Which of 8 crystals of space group C2/m that contain iodine has a minimum optical phonon frequency of 46 cm⁻¹, within 1 cm⁻¹? The minimum optical phonon frequency is calculated for one candidate at a time, with PBE+D3(BJ) in VASP.

All candidates have a known mean atomic mass. The table gives these values.

```json
[
  {"candidate": "CaCdI4", "mean atomic mass (u)": 110.0},
  {"candidate": "CdHgI4", "mean atomic mass (u)": 136.8},
  {"candidate": "LiAsI4", "mean atomic mass (u)": 98.2},
  {"candidate": "CaMg2I6", "mean atomic mass (u)": 94.5},
  {"candidate": "LiBiI4", "mean atomic mass (u)": 120.6},
  {"candidate": "GaCuI4", "mean atomic mass (u)": 106.8},
  {"candidate": "BiI3", "mean atomic mass (u)": 147.4},
  {"candidate": "AlCuI4", "mean atomic mass (u)": 99.7}
]
```

We choose candidates using a trend in earlier results for crystals of space group C2/m that contain iodine. In these, the minimum optical phonon frequency is mostly lower when the mean atomic mass is higher.

CdHgI4 is the first candidate. It gives 30 cm⁻¹. The value falls short of the target. LiAsI4, whose mean atomic mass is lower at 98.2 u, is calculated next. It gives 45 cm⁻¹. This matches the target of 46 cm⁻¹. The search stops with this crystal.